# Finding the shear strain between [110] and [001] that gives CoSi2 (fluorite) the wanted Fermi velocity

Calculations with VASP at the PBEsol level are employed to determine the shear strain between [110] and [001] at which the Fermi velocity of CoSi2 (fluorite) equals 7.219 ×10⁵ m/s within 0.030 ×10⁵ m/s. All crystals were first relaxed at the PBE level, and these structures were then used throughout. In practice this question can only be addressed at 0, +2.25, +4.5 and +6.75 %, since these are the only settings at which runs are possible.

Starting at 0 %, one obtains 7.398 ×10⁵ m/s. A value that is too high at the very end of the range leaves only the settings on one side to be tried, and the search accordingly moved to +4.5 %, where the result was 7.130 ×10⁵ m/s.

Drawing a straight line through the last two points suggests roughly +3.0 %, so the run is made at the nearest setting, +2.25 %, which yields 7.267 ×10⁵ m/s. The search ended without a suitable setting. The target of 7.219 ×10⁵ m/s lies between the results for +2.25 % and +4.5 %, which are neighbours among the available settings, but neither falls within the tolerance. The closer of the two is +2.25 %, with 7.267 ×10⁵ m/s, and a straight line between the two results reaches the target at about +3.0 %.